# Finding a crystal with the wanted change in volume per atom among indium-doped crystals

We look for a crystal with a change in volume per atom of 1.22 %, give or take 0.08 %, among 15 indium-doped crystals. The change in volume per atom is computed for one candidate after another, with PET-OMat-S in UPET. The table below lists the distance to the site's neighbours for each candidate, taken from earlier calculations.

```
candidate,crystal structure,defect,mean distance to neighbours (Å)
Ge3Sn2,Cm,"In-doped, cell of 30 atoms",2.7192
SiGe,P-6m2,"In-doped, cell of 36 atoms",2.5771
Zn3Si2GeN6,P31m,"In-doped, cell of 36 atoms",2.1653
Zn5SeS4,R3m,"In-doped, cell of 40 atoms",2.5570
ZnCdHgS3,P3m1,"In-doped, +2% biaxial strain in the (0001) plane, cell of 24 atoms",2.5783
TaC,rock salt,"In-doped, cell of 54 atoms",2.3004
Mo2Si3C5,R3m,"In-doped, cell of 40 atoms",2.1479
Mo3Ge,Pm-3n,"In-doped, cell of 32 atoms",2.8306
Cu2GeSe3,Imm2,"In-doped, cell of 30 atoms",2.6363
Zn2SiO4,I-42d,"In-doped, cell of 42 atoms",2.1040
Si3Ge2O10,C2,"In-doped, cell of 30 atoms",2.0584
GaAlP2,R3m,"In-doped, cell of 28 atoms",2.5818
CdP2,Pna2_1,"In-doped, cell of 24 atoms",2.6327
CdGeP2,R3m,"In-doped, cell of 28 atoms",2.6354
Si3Ge2Sn,P3m1,"In-doped, cell of 24 atoms",2.5993
```

For indium-doped crystals, earlier calculations suggest that the distance to the site's neighbours and the change in volume per atom tend to move in opposite directions: a larger distance to the site's neighbours mostly means a smaller change in volume per atom. That guides which candidate to try. The search begins with In-doped GaAlP2. Its change in volume per atom is 1.67 %. Being too high, this points towards a larger distance to the site's neighbours. The candidate In-doped Ge3Sn2, with a distance to the site's neighbours of 2.7192 Å, gives 1.31 %. From a straight line through the last two results, the target lies at a distance to the site's neighbours of about 2.7535 Å. The best match left is In-doped Mo3Ge, with 2.8306 Å, and it gives 1.20 %. With that, the crystal we were after is found, after three runs.